The question is which pressure brings the lattice parameter a of HfSn3O8 (P-42m) to 5.014 Å, within 0.002 Å. It is answered with r2SCAN in VASP. Values are available at 0, 2, 4 and 6 GPa. Other settings have no entries.

We start at 0 GPa. This gives 5.038 Å. The last value was too high. It is known that pressure usually shortens the lattice parameters. The next run therefore uses 2 GPa, and the result is 5.025 Å. A linear estimate places the target at about 3.7 GPa. So the next run is at 4 GPa, which gives 5.013 Å. That is within the tolerance. In total the search took three runs.